Among 13 crystals of space group R3m, we look for one with a minimum optical phonon frequency of 140.67 cm⁻¹ ± 5.00 cm⁻¹. Candidates are calculated one by one with PET-OMat-S in UPET.

From earlier calculations, the candidates have the following mean nearest-neighbour distances:

```
candidate    mean nearest-neighbour distance (Å)
Co2Pt2SnSb                                 2.628
ZnAlAsS                                    2.380
AlBAsN                                     1.804
Si7Pb                                      2.396
ZrWMoC2                                    2.167
Si9Pb                                      2.389
LiIn3Pt2                                   2.719
NbCu3Se3S                                  2.380
NbGaCS                                     2.263
Ga3In4Sb7                                  2.765
Cd5Hg3Se4S4                                2.621
Al4As3P                                    2.443
TaSiC2                                     1.971
```

The choice uses a trend from earlier results for crystals of space group R3m: where the mean nearest-neighbour distance is larger, the minimum optical phonon frequency is mostly lower. First candidate: Al4As3P, with 59.82 cm⁻¹. The value falls short of the target, so the choice moves to a smaller mean nearest-neighbour distance. TaSiC2 (1.971 Å) gives 143.61 cm⁻¹. The search is over: this is the crystal sought. Total: two runs.